**Finding a crystal with the wanted melting point among crystals that contain silver**

Goal: find which of 8 crystals that contain silver comes to a melting point of 1032.0 K, within 20.0 K. I ran r2SCAN in VASP, one candidate after another. Melting was simulated with a machine-learned potential, and the result corrected to r2SCAN.

From earlier calculations I have the shear modulus for every candidate:

| candidate | shear modulus (GPa) |
|---|---|
| AlAgS2 (I-42d) | 20.51 |
| AgGaS2 (I-42d) | 20.32 |
| InAgSe2 (I-42d) | 13.61 |
| GaAgSe2 (I-42d) | 17.59 |
| AlAgTe2 (I-42d) | 17.79 |
| InAgS2 (I-42d) | 14.97 |
| AgInTe2 (I-42d) | 14.34 |
| AgBr (rock salt) | 10.01 |

I chose the next candidate using a trend from earlier results for crystals that contain silver: where the shear modulus is higher, the melting point is mostly higher as well.

For InAgS2, the first one I calculated, the melting point is 1203.8 K.

Above the target, so I went to a lower shear modulus. InAgSe2 (13.61 GPa) gives 1021.7 K.

This crystal is the match, and the search is finished after two runs.